This study addressed the biaxial strain in the (100) plane required for a mean nearest-neighbour distance of 2.380 Å in Zn5CdS6 (Cm), within 0.001 Å. The mean nearest-neighbour distance was calculated with PBE using VASP 6.6.1. Only the settings 0, +0.8, +1.6 and +2.4 % were available for the calculations.

At +2.4 %, the initial run resulted in 2.383 Å. Because stretching a crystal usually moves its atoms apart and the last result was too high, the search proceeded to +0.8 %. This run gave 2.376 Å. A linear estimate based on the last two runs gave about +1.71 %, and the next calculation was made at the nearest setting, +1.6 %. It gave 2.380 Å. This value fell within the tolerance, so the search was concluded after three runs.

Each run reported above appears in the table below, listed in the order in which it was made.

| strain (%) | mean nearest-neighbour distance (Å) |
|---|---|
| 2.4 | 2.383 |
| 0.8 | 2.376 |
| 1.6 | 2.380 |